The aim is to find which of 13 crystals of space group R-3m has a density of 6.5 g/cm³ to within 0.6 g/cm³. Candidates are taken one at a time and calculated with PBEsol in VASP. Below are the candidates together with their known mean atomic mass.

```
candidate  mean atomic mass (u)
TaN                          97
NaCrO2                       27
CuPt                        129
CaMgF4                       23
Sr                           88
K2LiBr3                      54
CuO                          40
Te                          128
KLuO2                        62
Be                            9
CaMg                         32
K                            39
Ca                           40
```

For crystals of space group R-3m, earlier calculations show that the density is mostly higher where the mean atomic mass is higher. We made use of this trend when choosing candidates.

The search begins with CaMg. Its density is 1.7 g/cm³. The result is below the target. We therefore pick K2LiBr3, whose mean atomic mass is higher at 54 u, and obtain 2.9 g/cm³. The next candidate is chosen with a straight line through the last two results, which meets the target at a mean atomic mass of about 120 u. This is closest to Te (128 u), which gives 6.8 g/cm³. That matches the target of 6.5 g/cm³, and the search stops after three runs.